To find which of 8 crystals that contain lead has a band gap of 2.21 eV within 0.08 eV, we run PBE+rVV10L calculations in VASP 6.6.1, one candidate at a time. From earlier calculations, we have the following values of mean nearest-neighbour distance for the candidates.

| candidate | structure | mean nearest-neighbour distance (Å) |
|---|---|---|
| Si5PbN8 | F-43m | 1.87 |
| HfPbO3 | cubic perovskite | 2.24 |
| PbAs2Te2O2 | R-3m | 2.58 |
| Ba3Hf2PbO9 | P4/mmm | 2.28 |
| PbAs2Te2S2 | R-3m | 2.81 |
| Pb6Te3SeS2 | P31m | 2.95 |
| La3Pb | Cu3Au type | 3.57 |
| PbZrO3 | cubic perovskite | 2.26 |

Earlier results for crystals that contain lead show that those with a larger mean nearest-neighbour distance mostly have a smaller band gap, which helps guide the choice here.

The search opens with Ba3Hf2PbO9, and its band gap is 0.75 eV. Since the result is below the target, the next candidate should have a smaller mean nearest-neighbour distance. We pick Si5PbN8 (1.87 Å), which gives 2.19 eV. That settles it: this is the crystal the search set out to find.